Task: find the strain along [001] under uniaxial stress at which Mg2Si (antifluorite) has a phonon-limited electron mobility at 300 K across the stress of 678.01 cm²/(V s), within 10.00 cm²/(V s). The runs use PBEsol in Quantum ESPRESSO 7.5. For the mobility, the bands were fitted to HSE06 in VASP, and the electron–phonon couplings come from a GGA in Quantum ESPRESSO. The choice of setting is limited to -1.5, 0, +1.5 and +3 %.

At 0 %, the first run gives 514.79 cm²/(V s). Too low. One point cannot show the direction. We try +3 % and get 409.19 cm²/(V s). That step went the wrong way. A run at -1.5 %, on the other side, gives 674.27 cm²/(V s). That is close enough. The search took three runs.